**Tuning the volume per atom of LuScSi2O7 (C2) by biaxial strain in the (100) plane**

For LuScSi2O7 (C2), we want the biaxial strain in the (100) plane at which its volume per atom equals 12.76 Å³ within 0.03 Å³. Runs with MACE-MPA-0 in MACE settle this. Only the settings 0, +1.2, +2.4 and +3.6 % were available for the calculations.

At 0 %, the first calculation gives 12.26 Å³.

The value so far is too low. Since stretching a crystal usually gives it more volume, the next setting should lie on the side that corrects this, so we try +2.4 %, which gives 12.61 Å³.

The straight line through the last two points meets the target at roughly +3.4 %. At +3.6 %, the closest available setting, the result is 12.78 Å³.

The result is within the tolerance, so the search is complete after three runs in total.